# The minimum direct gap of crystals that contain fluorine: a targeted search

Which of 16 crystals that contain fluorine has a minimum direct gap of 3.8 eV, within 0.3 eV? The minimum direct gap was calculated for one candidate at a time with HSE06@PBE in GPAW. The crystal structures used here had previously been relaxed with PBEsol.

Each candidate is listed below together with its known mean atomic mass.

```
candidate,structure,mean atomic mass (u)
CsHgF3,cubic perovskite,78.1
CsBrF,I4/mmm,77.3
PbBrF,P4/nmm,102.0
RbKMg2F6,P4/mmm,28.7
PbF2,P4_12_12,81.7
Pb2ClF3,R3m,84.5
KNa2TlF6,Fm-3m,40.3
Na2HF,P4/mmm,16.5
KZnF3,cubic perovskite,32.3
Na4H3F,Pm-3m,14.2
PbClF,P4/nmm,87.2
NaZn2TlF6,Pmm2,47.2
Na2IF,R-3m,48.0
SrPbNF,R3m,82.0
KTlAs2F12,P-1,38.8
LiAlF4,P-43m,18.3
```

In earlier results for crystals that contain fluorine, crystals with a higher mean atomic mass have mostly shown a smaller minimum direct gap. This observation is used to choose among the candidates.

1. For NaZn2TlF6, the first candidate, the calculated minimum direct gap is 5.7 eV.
2. The next candidate is CsBrF, selected for its higher mean atomic mass of 77.3 u, since the previous value was too high. Its result is 3.9 eV.

The result falls within the tolerance, so this crystal is the one that was looked for, and the search ends after two runs.